For AlCuS2 (P6_3/mmc) we ask which strain along [11-20] under uniaxial stress gives a maximum zone-centre phonon frequency without LO shift of 466 cm⁻¹ within 1 cm⁻¹. The answer comes from a series of GAM calculations carried out in VASP 6.6.1. Our choice is restricted to -1.2, 0, +1.2 and +2.4 %, because these are the only settings at which a run can be done.

At 0 %, the starting point, the result is 463 cm⁻¹.
Too low. With only one point we do not yet know which way to move, so we run at +2.4 % and get 458 cm⁻¹.
A straight line through the last two runs reaches the target at about −1.4 %. The nearest setting available is −1.2 %, and it gives 467 cm⁻¹.
This matches the target of 466 cm⁻¹ within the tolerance, so the search stops after three runs.